Matching a desired Young's modulus within crystals of space group Pm

Which of 11 crystals of space group Pm has a Young's modulus of 44.8 GPa, within 5.0 GPa? To answer this, the Young's modulus is calculated candidate by candidate at the MACE-MPA-0+D3(BJ) level using MACE 0.3.16.

Previously computed values of the volume per atom are collected for all candidates in the following table.

| candidate | volume per atom (Å³) |
|---|---|
| Sb2Te2Se | 29.767 |
| SiGe4SnN8 | 12.780 |
| MgZn2CdO4 | 13.055 |
| Bi4Se3SCl4 | 27.498 |
| Zn5HgS6 | 20.478 |
| Zn2CdHgSeS3 | 23.205 |
| Hf2Se3S | 23.253 |
| MgZn2GaInO6 | 12.106 |
| Si3Ge2SnN8 | 11.918 |
| MgZnCd2Se4 | 26.643 |
| GaIn7As2P6 | 25.846 |

Earlier results for crystals of space group Pm indicate that those with a larger volume per atom mostly have a lower Young's modulus, and this trend guides the choice of candidates.

The search starts with MgZn2CdO4, yielding 86.0 GPa.

Since the result lies above the target, the next candidate should have a larger volume per atom. The choice is Zn5HgS6 (20.478 Å³), giving 70.4 GPa.

As this exceeds the target, a crystal with a larger volume per atom is chosen next: Hf2Se3S, with 23.253 Å³, which gives 65.4 GPa.

The result is above the target, so GaIn7As2P6, with a larger volume per atom of 25.846 Å³, is calculated next and gives 71.6 GPa.

The calculation for GaIn7As2P6 runs against the rule of thumb, moving away from the target, so the volume per atom cannot be the only guide. We continue with the remaining candidates. With the value too high, a larger volume per atom is sought, and Sb2Te2Se (29.767 Å³) is selected. It returns 42.8 GPa.

Agreement with 44.8 GPa is achieved within the tolerance, identifying this crystal as the one sought.